Task: find the strain along [100] under uniaxial stress at which the density of In2SbN (Cm) reaches 6.549 g/cm³, within 0.005 g/cm³. Calculations use PET-MAD-S 1.6 in UPET. No settings other than -3.6, -2.4, -1.2 and 0 % can be run.

At 0 %, the first calculation yields 6.483 g/cm³. Status: the value is too low. It is known that stretching a crystal usually lowers its density. Setting -2.4 % lies on the side this indicates, and its result is 6.549 g/cm³. This agrees with the target within tolerance, which ends the search.